## A search over biaxial strain in the (0001) plane for the wanted density of Nb5MoN6 (P-6m2)

The goal is a density of 8.20 g/cm³ for Nb5MoN6 (P-6m2), within 0.02 g/cm³. We look for the biaxial strain in the (0001) plane that gives it. The runs use MACE-MPA-0 in MACE. Nothing between the listed points is computed. The available settings are -1.6, -0.8, 0, +0.8 and +1.6 %.

First try: +1.6 %. That gives 8.11 g/cm³. The value came out too low. What we know is that stretching a crystal usually lowers its density. So 0 % is the sensible next step. It gives 8.29 g/cm³. The last two runs define a straight line. That line reaches the target around +0.80 %. So we go to +0.8 %, which gives 8.20 g/cm³. That result falls inside the tolerance. The search ends here, with three runs in total.